To find an elastic constant C13 of 75.6 GPa within 2.0 GPa among 11 crystals that contain gold, candidates are calculated one at a time with PET-OMat-S in UPET. Previously calculated formation energies of the candidates are given in the table below.

| candidate | structure | formation energy (eV/atom) |
|---|---|---|
| In2Ni2Au | P3m1 | −0.1517 |
| Al4CuAu | I422 | −0.1673 |
| CoAgAu4Sn6 | P3m1 | −0.1298 |
| Ca3Au3Sb2P | P-6 | −0.7702 |
| AuSn | NiAs type | −0.2095 |
| ScAuC | P6_3mc | 0.0763 |
| La2ZnAu | P4/mmm | −0.5629 |
| In3Ag5Au4 | P3m1 | −0.1143 |
| Al3AuRu2 | P4/mmm | −0.6361 |
| Co2AuSn | P4/mmm | 0.1136 |
| LiAu2 | P6/mmm | −0.3486 |

For crystals that contain gold, earlier results indicate that the elastic constant C13 is mostly higher where the formation energy is higher. This guides the choice.

We start with Co2AuSn, whose elastic constant C13 comes out as 124.4 GPa.

Being too high, the result calls for a lower formation energy. LiAu2, with −0.3486 eV/atom, gives 28.1 GPa.

A straight line through the last two points gives a formation energy of about −0.1206 eV/atom. We take In3Ag5Au4, whose formation energy of −0.1143 eV/atom is nearest among those left, and obtain 61.3 GPa.

From the last two results, a straight line suggests a formation energy of about −0.0134 eV/atom. ScAuC, with 0.0763 eV/atom, is nearest among the rest and gives 74.7 GPa.

This is the crystal sought, and the search ends.